Question: at which share of Ge replaced by Sn does the band gap of ZnGeO3 (Ibam) reach 1.72 eV, within 0.04 eV? Calculations with PBE in GPAW 26.7.0 with local orbitals are used to find out. We can set up runs at 0, 25, 50, 75 and 100 % and at no other setting.

First run at 0 %: 2.29 eV. With the first run at the end of the range and the result too high, the search can only go one way. 25 % comes next and gives 1.97 eV. A straight line through the last two runs reaches the target at about 45 %. The nearest available setting is 50 %, which gives 1.73 eV. That is within the tolerance of the target, so the search stops here.